**Searching over the biaxial strain in the (0001) plane for a wanted density of Ga3PN2 (P3m1)**

At which biaxial strain in the (0001) plane does the density of Ga3PN2 (P3m1) reach 5.076 g/cm³, within 0.020 g/cm³? We answer this with calculations using PBE in SIESTA. Settings in between cannot be run. The allowed settings are -3, -2, -1 and 0 %.

We begin with 0 %. This gives 5.042 g/cm³. The last result was too low. The next step follows from the fact that stretching a crystal usually lowers its density. We therefore try -1 %. The run gives 5.120 g/cm³. No setting meets the tolerance. The neighbouring settings -1 % and 0 % bracket the target of 5.076 g/cm³. The closest result comes from 0 % and is 5.042 g/cm³. A straight line between the two results gives about -0.4 % for the target.